The target here is a mean nearest-neighbour distance of 1.946 Å for Ga2O3 (R-3), accepted within 0.004 Å. Runs at different values of the share of Ga replaced by Sc are calculated with MACE-MPA-0+D3(BJ) in MACE until one meets it. Calculations are possible at 0, 25, 50, 75 and 100 %. Settings in between these values are not covered.

At 75 %, the first calculation gives 1.998 Å. That is higher than needed. To find out which way to go, a second run is made at 100 %, with the result 2.061 Å. The last two results define a straight line that reaches the target at about 54 %. Since the closest setting available is 50 %, the next run uses it and gives 1.948 Å. This result is within the tolerance, so the search ends here.